The question was which of 14 crystals that contain cadmium had a formation energy of -1.299 eV/atom, within 0.060 eV/atom. The formation energy was calculated for one candidate at a time with PBEsol in the unnamed code.

Below, the already known mean atomic mass is listed for every candidate.

```
candidate	structure	mean atomic mass (u)
Cd5Se4S	R3m	91.0
Cd4HgS5	I-4	81.1
Cd2SiGeO6	R3	42.2
ZnCdHgTe3	P1	126.9
CaCdAsH	P4/mmm	57.1
ZnCd3Sn2O8	Pm	54.9
CaZnCd2O4	P3m1	49.3
CdNi3N	Pm-3m	60.5
CdCu2SiSeO3	Cm	49.3
Zn3Cd3SeS5	Pmm2	64.4
Cd3SnTe2S2	P4/mmm	96.9
Cd2Ge2AsP3	C2	67.2
Cd2Sn2Sb3P	C2	107.3
Mg5CdS6	C2/m	35.5
```

In earlier results for crystals that contain cadmium, those with a higher mean atomic mass tended to have a higher formation energy. Candidates were chosen with this in mind.

The search began with ZnCdHgTe3, which gave -0.304 eV/atom. Since the value exceeded the target, the next candidate was Cd4HgS5, with a lower mean atomic mass of 81.1 u. Its result was -0.554 eV/atom. To bring the value down, CdCu2SiSeO3 was calculated next, its mean atomic mass being 49.3 u and thus lower. The result was -1.090 eV/atom. Taking a linear estimate through the two latest results, the target corresponded to a mean atomic mass of about 36.9 u. Mg5CdS6 came nearest with 35.5 u and gave -1.332 eV/atom. With this result the crystal sought was found, and no further candidates were calculated.